The question is which of 8 films that contain germanium has an electron affinity of 5.0 eV within 0.1 eV. To answer it, we calculate the electron affinity with PBEsol in VASP, taking the candidates one by one. Each candidate's mean nearest-neighbour distance is already available from earlier calculations, and the table below sets these values out.

```
candidate            crystal structure                     film  mean nearest-neighbour distance (Å)
CdGeAsP(11-20)                     R3m                    4.1 Å                                 2.33
TiGeO4(100)                     Pmn2_1                    5.8 Å                                 1.81
GeSn2N4(010)                    P2_1/m                    8.3 Å                                 1.90
ZrGeO4(100)                       Cmmm                   13.1 Å                                 1.91
CdCu2GeSe4(100)                  I-42m                    8.6 Å                                 2.35
Ge2SnPb3Te6(110)                     –  10 Å, Ge at the surface                                 3.03
Cd3Ge5Pb2N10(11-20)                  –   8 Å, Pb at the surface                                 1.93
CaGeN2(110)                      I-42d                    5.7 Å                                 1.95
```

Our choice is guided by earlier results for films that contain germanium, in which a larger mean nearest-neighbour distance mostly went along with a smaller electron affinity.

1. We start with CdGeAsP(11-20), whose electron affinity comes out as 4.4 eV.
2. Since the value is too low, the search turns to a smaller mean nearest-neighbour distance, choosing CaGeN2(110) (1.95 Å). It gives 2.6 eV.
3. Against the rule of thumb, the result for CaGeN2(110) moved away from the target, so the mean nearest-neighbour distance alone does not settle the matter. We proceed with the next step. To raise the result, a candidate with a smaller mean nearest-neighbour distance is selected: TiGeO4(100) (1.81 Å), giving 5.0 eV.

Since this is within the tolerance of the target, this crystal is the one we were looking for.